Matching a target minimum direct gap within crystals of three elements

Using vdW-DF-C09 in SIESTA, the minimum direct gap was computed candidate by candidate to find, among 12 crystals of three elements, one at 2.6 eV within 0.1 eV. Structural relaxation had been performed beforehand with PBEsol.

For all candidates, the mean atomic mass was available beforehand and is listed below.

| candidate | mean atomic mass (u) |
|---|---|
| MgZnO2 (P3m1) | 30.42 |
| Sc4AlN5 (I4/m) | 27.68 |
| RbLuTe2 (I4/mcm) | 128.91 |
| AlGa2As3 (Imm2) | 65.20 |
| RbLiSe (P4/nmm) | 57.13 |
| B2PN (I-42d) | 16.65 |
| Sc3In2N5 (I4/mmm) | 43.45 |
| GaAlN2 (P-4m2) | 31.18 |
| RbMnSb (P4/nmm) | 87.39 |
| ScAlN2 (P-4m2) | 24.99 |
| ZrTi3O8 (Cm) | 30.23 |
| Mg3ZnO4 (R-3m) | 25.29 |

The selection relied on a trend observed earlier for crystals of three elements: where the mean atomic mass was higher, the minimum direct gap was mostly smaller. The search started with Mg3ZnO4 and obtained 3.4 eV. As the result was too high, Sc3In2N5 followed, with a higher mean atomic mass of 43.45 u. It gave 0.5 eV. A linear estimate based on the last two results gave a mean atomic mass of about 30.30 u. The candidate ZrTi3O8, with 30.23 u, was closest and resulted in 2.6 eV. This value fell within the tolerance, so the crystal was accepted and the search was concluded.